Candidates among gallium-doped crystals that contain aluminium for a chosen change in volume per atom

Which of 13 gallium-doped crystals that contain aluminium has a change in volume per atom of -0.30 %, to within 0.04 %? Each candidate is calculated in turn with MACE-MPA-0 in MACE 0.3.16. Earlier calculations give the following distance to the site's neighbours for the candidates:

```
candidate,crystal structure,defect,mean distance to neighbours (Å)
Al3AsP2,C222,"Ga-doped, cell of 24 atoms",2.412
AlInSbAs,P3m1,"Ga-doped, cell of 36 atoms",2.633
AlN,wurtzite,"Ga-doped, cell of 72 atoms",1.962
Al6Ge5,R-3c,"Ga-doped, cell of 66 atoms",2.644
Al2SiO5,Pnnm,"Ga-doped, cell of 32 atoms",2.025
Al2In5Sb3As4,R3m,"Ga-doped, cell of 42 atoms",2.684
AlPd,CsCl type,"Ga-doped, cell of 32 atoms",2.673
Sc2Al,P6_3/mmc,"Ga-doped, cell of 36 atoms",3.079
Li2Al3AgO6,C2/m,"Ga-doped, cell of 36 atoms",2.018
Hf4Al3,P6/mmm,"Ga-doped, cell of 28 atoms",2.925
ScAlN2,P-3m1,"Ga-doped, cell of 48 atoms",2.130
AlRh,CsCl type,"Ga-doped, cell of 32 atoms",2.676
Sc2Al2InN5,R-3m,"Ga-doped, cell of 40 atoms",2.148
```

Candidates are picked using a trend seen in earlier results for gallium-doped crystals that contain aluminium, where a larger distance to the site's neighbours mostly goes with a smaller change in volume per atom.

First, Ga-doped Sc2Al2InN5 is calculated: 0.50 %. This is too high, so a crystal with a larger distance to the site's neighbours is tried next: Ga-doped Hf4Al3, whose distance to the site's neighbours is 2.925 Å. It gives -0.30 %. This crystal is therefore the one that was looked for, and no further candidates need checking.